# Tuning the electronic permittivity of CuAg2C3S3N3 (Cm) by biaxial strain in the (001) plane

At which biaxial strain in the (001) plane does CuAg2C3S3N3 (Cm) reach an electronic permittivity of 3.584, within 0.008? We answer this with r2SCAN calculations in the unnamed plane-wave code. Any run has to use one of 0, +1.2, +2.4 and +3.6 %.

Starting at 0 %, the calculation yields 3.741. Starting from an extreme setting left just one direction open once the first value proved too high. Next in line is +1.2 %, which yields 3.685. Next, a linear estimate: about +3.4 %. The nearest available setting is +3.6 %, and it gives 3.585. Since this falls within the tolerance, no further run is needed.